Among 11 films that contain selenium, we search for one whose ionisation energy equals 5.52 eV to within 0.05 eV. Each candidate is calculated in turn with AM05 in SIESTA. The crystal structures entering these calculations had been relaxed with PBE in a prior step.

For each candidate, the table below lists the band gap obtained in earlier calculations.

```
candidate,crystal structure,film,band gap (eV)
Pb5SeS4(100),Immm,4.3 Å,1.70
ZnSe(110),zinc blende,12.2 Å,1.85
MgCdSe2(11-20),P3m1,6.5 Å,2.37
Cd4SeS3(11-20),P3m1,6.4 Å,2.12
CdHg4Se5(100),I-4m2,8.9 Å,0.91
Mg4CdSe5(11-20),R3m,6.4 Å,2.42
GaAgSe2(110),I-42d,8.6 Å,1.39
GaSe(11-20),NiAs type,7.7 Å,0.78
InCuSe2(110),I-42d,8.3 Å,0.73
Zn4HgTeSe4(100),Imm2,4.2 Å,2.04
Mg5TeSe3S(100),Imm2,6.4 Å,2.10
```

Among films that contain selenium, a larger band gap has mostly gone together with a higher ionisation energy in earlier results, and the search makes use of this. The first candidate is MgCdSe2(11-20), and its ionisation energy comes out as 5.99 eV. As the value is too high, the next candidate should have a smaller band gap. For Pb5SeS4(100), with 1.70 eV, the calculation gives 4.72 eV. A linear estimate from the last two results suggests a band gap near 2.12 eV. The closest remaining candidate is Cd4SeS3(11-20), with 2.12 eV, which yields 5.99 eV. A straight line through the last two results puts the target at a band gap of about 1.96 eV. Among the remaining candidates, Zn4HgTeSe4(100) comes nearest, at 2.04 eV, and it gives 5.53 eV. This crystal is therefore the one being looked for, and the search stops.